Searching crystals of space group R-3m for a target elastic constant C33

I looked for a crystal among 14 crystals of space group R-3m with an elastic constant C33 of 206.82 GPa, give or take 10.00 GPa. Each candidate was calculated in turn with PET-OMat-S in UPET. For each candidate, the volume per atom from earlier calculations is as follows.

```json
[
  {"candidate": "Ni3Bi3S8", "volume per atom (Å³)": 21.1},
  {"candidate": "Ce2AsN", "volume per atom (Å³)": 20.7},
  {"candidate": "AlGaCu", "volume per atom (Å³)": 16.2},
  {"candidate": "Y4MgScRh2", "volume per atom (Å³)": 23.3},
  {"candidate": "Na3Ag3As2", "volume per atom (Å³)": 23.9},
  {"candidate": "Hf2V4C5", "volume per atom (Å³)": 11.6},
  {"candidate": "NiPdGe4", "volume per atom (Å³)": 17.2},
  {"candidate": "GaCo3SnS2", "volume per atom (Å³)": 14.9},
  {"candidate": "Cu2PI", "volume per atom (Å³)": 18.3},
  {"candidate": "NiAgRu2", "volume per atom (Å³)": 14.0},
  {"candidate": "GeSn4Te5", "volume per atom (Å³)": 31.6},
  {"candidate": "LaCo2Si", "volume per atom (Å³)": 17.4},
  {"candidate": "InFe2Co4Si", "volume per atom (Å³)": 12.2},
  {"candidate": "Y4MgScRu2", "volume per atom (Å³)": 22.8}
]
```

For crystals of space group R-3m, earlier results point to a pattern: a larger volume per atom usually comes with a lower elastic constant C33. That is what I went by here.

First candidate: Ce2AsN, with 156.72 GPa. Too low. I moved to LaCo2Si, whose volume per atom is smaller at 17.4 Å³, and got 133.62 GPa. The result for LaCo2Si moved away from the target, against the rule of thumb, so volume per atom is not all that counts. I continued the search. Since the result is below the target, I picked NiAgRu2, with a smaller volume per atom of 14.0 Å³. Its result is 308.95 GPa. From a linear estimate over the last two runs, the volume per atom should be about 16.0 Å³. The closest remaining candidate is AlGaCu at 16.2 Å³, which gives 130.61 GPa. Linear estimate: volume per atom of about 15.3 Å³. Nearest candidate left: GaCo3SnS2 (14.9 Å³), result 210.34 GPa. That matches the target of 206.82 GPa within the tolerance, so this crystal is the one, found after five runs.